### Finding the strain along [0001] under uniaxial stress that gives GaInSbAs (R3m) a chosen volume per atom

For GaInSbAs (R3m), we search for the strain along [0001] under uniaxial stress that brings the volume per atom to 30.03 Å³, allowing a deviation of 0.03 Å³. All runs use PET-OMat-S in UPET. Only the following settings are available for runs: -2, -1, 0, +1 and +2 %.

We begin at 0 % and obtain 30.18 Å³.

Because stretching a crystal usually gives it more volume, a result that is too high points toward −1 %. Running at −1 %, we obtain 30.04 Å³.

This result is close enough to the target of 30.03 Å³, and we stop here after two runs.